Which of 11 crystals that contain zirconium has a volume per atom of 15.7 Å³, within 0.3 Å³? We answer this one candidate at a time. Each calculation uses vdW-DF-cx in SIESTA 5.4.2. The table below lists the known mean atomic mass of each candidate.

```
candidate,structure,mean atomic mass (u)
ZrSiO4,Cmmm,30.55
Zr3HfCu2,P2/m,96.54
Zr2Ni,I4/mcm,80.38
ZrTiSi2O8,Pmm2,26.94
ZrVSi2,Immm,49.58
ZrZn4Si2GeN8,P1,37.10
ZrMoCN,P3m1,53.30
Zr2TiTaSi4,Pm,65.45
ZrTi3N4Cl4,Cmm2,36.05
ZrHfO4,I4_1/a,55.62
ZrTaTe4,P2/m,130.43
```

The choice rests on earlier results for crystals that contain zirconium. There, a higher mean atomic mass mostly comes with a larger volume per atom.

ZrTi3N4Cl4 is calculated first. Its volume per atom is 17.5 Å³.

The value is too high. We choose ZrTiSi2O8, whose mean atomic mass is lower, at 26.94 u. It returns 15.7 Å³.

This crystal meets the target of 15.7 Å³. The search stops here.